## A worked example: screening crystals that contain zinc by band gap

Our goal is a crystal with a band gap of 5.1 eV, within 0.1 eV, chosen from 11 crystals that contain zinc. The calculations use HSEsol in VASP, and we run them for one candidate at a time. These calculations did not relax the structures themselves. The structures had already been relaxed with PBE. Before we start, it helps to look at the known mean atomic mass of each candidate, listed below.

```
candidate    structure  mean atomic mass (u)
CaZn3O4             Pm                  37.5
MgZn5Cd2Se8       P3m1                  75.5
Mg5ZnO6           C2/m                  23.6
Zn4Se3S          P-43m                  66.3
ZnCdO2           P-4m2                  52.4
Zn2TeSe          P-6m2                  84.3
Zn2CdS3         Cmc2_1                  56.6
ZnCr2S4         spinel                  42.5
Zn2HgSeS2         P3m1                  79.1
MgZnSeS           P3m1                  50.2
ZnCd3O4          P-43m                  58.3
```

Earlier results for crystals that contain zinc show that those with a higher mean atomic mass mostly have a smaller band gap. We can use this to guide our choice among the candidates.

The first candidate is CaZn3O4. Its band gap comes out as 2.8 eV. Too low. So the next pick has a lower mean atomic mass. Mg5ZnO6, with 23.6 u, gives 5.1 eV. This lies close enough to 5.1 eV, so the search ends with this crystal after two runs.